To locate the pressure at which MgPbF6 (P4/mmm) attains a lattice parameter c of 8.039 Å within 0.010 Å, we performed PBEsol calculations in GPAW at several settings. Runs are available at 0, 1.5, 3, 4.5 and 6 GPa and at no other setting.

A first calculation at 0 GPa gives a value of 8.198 Å. As the current result is too high and pressure usually shortens the lattice parameters, the search continues on the side this indicates, with 3 GPa. That run gives 8.039 Å. That is close enough to the target, so the search stops at this point, having taken two runs.